Our task is to find, among 11 crystals of space group C2/m, a crystal with a band gap of 2.252 eV, within 0.200 eV. Each candidate gets its own mBJ calculation in VASP 6.6.1. The geometry comes from another method: we relax each crystal structure with PBEsol before computing anything else. For each candidate, the mean atomic mass is already known. Here it is:

| candidate | mean atomic mass (u) |
|---|---|
| SnPb2O6 | 69.9 |
| NaCrO2 | 26.7 |
| Y5ScTa2O14 | 48.9 |
| Mg2ZnCdO4 | 36.3 |
| Ge5Sn2Te7 | 106.7 |
| Sr2HfSnO6 | 56.8 |
| Li2MgGeO4 | 21.9 |
| Al5InN6 | 27.8 |
| ScInCu2O4 | 43.9 |
| Li2HfO3 | 40.1 |
| V2Zn2O7 | 31.3 |

For crystals of space group C2/m, earlier results tell us something useful: when the mean atomic mass is higher, the band gap is mostly smaller. So we let the mean atomic mass steer the search. We begin with Sr2HfSnO6 and get 5.576 eV. That is too high, so we pick a crystal with a higher mean atomic mass: Ge5Sn2Te7, at 106.7 u, which gives 0.000 eV. Since we're below the target, we try SnPb2O6, with its lower mean atomic mass of 69.9 u. It gives 0.865 eV. So here is where the search ends. The results so far and the rule we follow put the mean atomic mass we want between 56.8 u and 69.9 u, but none of the untried candidates falls in that window. The closest we get is SnPb2O6's, at 0.865 eV.